Here is our question. Which of 9 crystals of space group R3m has a minimum direct gap of 1.352 eV, within 0.070 eV? We calculate the minimum direct gap for one candidate at a time, using G0W0@PBE in VASP 6.6.1. Keep in mind how the structures were prepared. They were relaxed earlier with PBE.

Before starting, look at the mean atomic mass. The table gives it for all candidates.

```
candidate	mean atomic mass (u)
Al4SbAs3	56.8
Tl3AsSe3	132.1
Al5As2P3	37.8
MgSiN2	20.1
BaMgTeSe	92.1
MgZnO2	30.4
Ga5As2P3	59.1
Mg2PBr	39.9
Ti2AlPd2P	61.1
```

Earlier work on crystals of space group R3m gives us a hint. If the mean atomic mass is higher, the minimum direct gap is mostly smaller. We follow this hint when choosing.

First we calculate Ti2AlPd2P. The result is 0.793 eV.

The value lies below the target. The next candidate should have a lower mean atomic mass. Mg2PBr has 39.9 u, and it gives 1.359 eV.

This is the crystal we were looking for. The search stops here.